Using PBE0@PBE in GPAW, we calculate the minimum direct gap of 10 crystals of three elements one at a time until one comes to 4.109 eV, within 0.200 eV. The crystal structures had been relaxed beforehand with a different method, PBEsol.

For each candidate the mean atomic mass is known in advance, as shown in the following table.

```
candidate	structure	mean atomic mass (u)
Ba2PbO4	I4/mmm	77.98
Zn2CdS3	P6_3mc	56.56
Y5GaN6	P-6m2	49.86
Ag3BrCl2	I4/mmm	79.07
MgGeSb2	Pna2_1	85.11
NaPN2	I-42d	20.49
Al3InN4	Pm	31.47
K4SnS4	P-43m	44.82
Ca2MgF6	Immm	24.27
Al5InN6	C2/m	27.81
```

Among crystals of three elements, a higher mean atomic mass has mostly gone together with a smaller minimum direct gap in earlier results, and we use this to choose.

We start with Ba2PbO4, whose minimum direct gap comes out as 3.774 eV. Too low. The next candidate, Zn2CdS3, has a lower mean atomic mass (56.56 u) and gives 3.350 eV. Here the rule of thumb fails, since Zn2CdS3 moves the result away from the target. We bear in mind that the mean atomic mass is not all that counts and continue. To bring the value up, we pick Y5GaN6, whose mean atomic mass of 49.86 u is lower. This yields 2.618 eV. This is a step in the wrong direction: Y5GaN6 departs from the target despite the rule of thumb. So the mean atomic mass does not decide everything, and we carry on. To bring the value up, we pick Al5InN6, whose mean atomic mass of 27.81 u is lower. This yields 5.389 eV. A straight line through the last two results puts the target at a mean atomic mass of about 38.00 u. Of the candidates left, Al3InN4 comes nearest (31.47 u), and it gives 4.014 eV. Since the result lies within the tolerance, this is the crystal sought and no further candidates need checking.